The share of Sn replaced by Hf at which the maximum zone-centre vibration frequency of SnO2 (rutile) reaches 783.37 cm⁻¹, within 3.00 cm⁻¹, was determined from PBEsol calculations performed with VASP 6.6.1. No runs are possible at settings other than 0, 25, 50, 75 and 100 %.

A first run at 0 % gave 733.26 cm⁻¹. The first run was performed at an end of the range of settings and fell short of the target. The remaining candidates therefore lay on one side only, and the calculation was repeated with 25 %, giving 761.62 cm⁻¹. The target is reached at about 44 % according to a straight line through the last two results. At 50 %, the closest available setting, 776.18 cm⁻¹ was found.

As the target had not yet been reached, the setting was moved further to 100 %, where 798.93 cm⁻¹ was obtained. From a straight line through the two most recent points, the target is expected at about 66 %. The run at 75 %, the nearest available setting, yielded 784.98 cm⁻¹. The target of 783.37 cm⁻¹ is thus met within the tolerance, and the search was concluded after five runs.